On the share of Cs replaced by K required for a prescribed volume per atom of CsF (rock salt)

Calculations with r2SCAN in the unnamed code are used to find the share of Cs replaced by K at which the volume per atom of CsF (rock salt) is 25.42 Å³, within 0.40 Å³. The available runs are restricted to 0, 25, 50, 75 and 100 %, and no intermediate settings can be computed.

The initial run is made at 0 % and yields 27.16 Å³.

The search began at an extreme of the available settings. The value obtained there was too high, which leaves only settings on one side. Of these, 25 % is taken next and gives 25.57 Å³.

The result is within the tolerance, so the search is complete after two runs.